### Finding the biaxial strain in the (100) plane that gives VNi2 (Immm) a chosen mean nearest-neighbour distance

The task is to find the biaxial strain in the (100) plane at which the mean nearest-neighbour distance of VNi2 (Immm) reaches 2.480 Å, within 0.002 Å. We answer this with PBEsol calculations in VASP. Runs are limited to -1.5, -1, -0.5 and 0 %, and no other setting can be chosen.

We start at 0 % and obtain 2.487 Å.

The current value is too high. Since stretching a crystal usually moves its atoms apart, the next setting has to lie on the side that corrects this, which is −0.5 %. It gives 2.479 Å.

That is close enough to 2.480 Å to fall within the tolerance, and the search stops after two runs.